Which shear strain between [110] and [001] brings the mean nearest-neighbour distance of Mn2AlCo (F-43m) to 2.484 Å, within 0.003 Å? r2SCAN+rVV10 calculations in the unnamed code are made at several settings to find out. The available settings are limited to 0, +1.5, +3 and +4.5 %.

The first run, at 0 %, gives 2.551 Å. With the extreme setting, the first result was too high. The search therefore continued on the one remaining side with +3 %, which gave 2.507 Å. A linear estimate from the last two results puts the target near +4.6 %. The closest setting is +4.5 %, which gives 2.486 Å. This meets the target of 2.484 Å within the tolerance, and the search stops after three runs.